Calculations with PBE+D3(BJ) in GPAW 26.7.0 were used to find at which strain along [1-100] under uniaxial stress the uniaxial stress of WS2 (P6_3/mmc) came to -1.8 GPa, within 0.4 GPa. The settings open to the runs were limited to -1.5, -0.75, +0.75 and +1.5 %.

A first run was made at +1.5 %, giving 3.4 GPa. The last value was too high. The next setting, +0.75 %, was taken from the side indicated by the fact that more stretching needs more tensile stress, and the run gave 1.7 GPa.

The straight line through the two latest points met the target at about -0.79 %. At -0.75 %, the nearest available setting, the result was -1.9 GPa. That value was close enough to -1.8 GPa, and the search stopped there, having taken three runs.